Which biaxial strain in the (11-20) plane brings the mean nearest-neighbour distance of BeCd3Se2S2 (P3m1) to 2.405 Å, within 0.001 Å? Calculations with PBEsol in VASP can answer this. Calculations can only be run at the following settings: -0.5, 0, +0.5 and +1 %.

At -0.5 %, the calculation gives 2.399 Å.
Because stretching a crystal usually moves its atoms apart, and the current value is too low, the appropriate next step is +0.5 %. The run there gives 2.408 Å.
Linearly, the target would be reached at about +0.17 %. The nearest setting available is 0 %, and it yields 2.405 Å.
With the result inside the tolerance, the search stops at this point.